## LiInO2 (I4_1/amd): finding the right biaxial strain in the (001) plane for a target in-plane stress

Task: tune the biaxial strain in the (001) plane until LiInO2 (I4_1/amd) has an in-plane stress of 3.854 GPa, within 0.700 GPa. All runs are r2SCAN+rVV10 in VASP 6.6.1. The available settings are limited to -3, -1.5, +1.5 and +3 %, and the answer must be sought among these.

At -3 % the first run comes out at -8.268 GPa. +1.5 % is the next setting to try, since the current value is too low and more stretching needs more tensile stress. It comes out at 3.604 GPa. That matches 3.854 GPa within the tolerance. Search finished.